# A target minimum direct gap among crystals that contain magnesium

The task was to identify, among 12 crystals that contain magnesium, a crystal with a minimum direct gap of 4.63 eV ± 0.10 eV. I calculated candidates one by one using PBE0@PBE in GPAW. I took the structures from an earlier relaxation at the PBEsol level. For every candidate, the mean atomic mass was known beforehand. It is listed below.

\begin{tabular}{lrr}
\hline
candidate & structure & mean atomic mass (u) \\
\hline
MgZnAl4O8 & F-43m & 23 \\
MgGeO3 & C2/m & 29 \\
MgGeAs2 & I-42d & 62 \\
MgAs2O6 & P4\_2/mnm & 30 \\
Mg3ZnS4 & Cm & 33 \\
Mg3CdO4 & Cm & 31 \\
MgCd2S3 & Imm2 & 58 \\
MgAl4CdO8 & F-43m & 27 \\
MgHfAl4N6 & Cm & 33 \\
MgZnTe2 & P6\_3mc & 86 \\
LuYMgO4 & I4mm & 50 \\
Mg7PbTe2Se6 & Amm2 & 69 \\
\hline
\end{tabular}

For crystals that contain magnesium, earlier results show that a higher mean atomic mass mostly goes with a smaller minimum direct gap, and I choose the next candidate on that basis.

I started with MgGeAs2 and obtained 2.02 eV. Since the value falls short of the target, I took MgGeO3, whose mean atomic mass is lower at 29 u. The result was 5.46 eV. Since the value exceeds the target, I took Mg3ZnS4, whose mean atomic mass is higher at 33 u. The result was 4.70 eV. That matches the target of 4.63 eV within the tolerance, so this is the crystal I was after.